### Searching over the biaxial strain in the (010) plane to reach a target volume per atom for LiInSe2 (Pna2_1)

We searched for the biaxial strain in the (010) plane at which LiInSe2 (Pna2_1) had a volume per atom of 25.90 Å³, allowing a deviation of 0.05 Å³. All runs used r2SCAN+rVV10 in VASP 6.6.1. We restricted ourselves to -3, -2, -1 and 0 %, because no calculations could be carried out at any other setting.

As a starting point we chose 0 %. The result was 26.00 Å³. We were too high at this stage. Since stretching a crystal usually gives it more volume, we moved to −2 %, on the side that should correct this. That run gave 25.52 Å³. With the target between the results at −2 % and 0 %, we chose −1 % as the next setting. It gave 25.75 Å³. We had run out of settings to try. The two neighbouring settings −1 % and 0 % bracketed the target of 25.90 Å³, yet both missed the tolerance. Of the two, 0 % came closer, giving 26.00 Å³. A linear estimate between them put the target at roughly −0.4 %.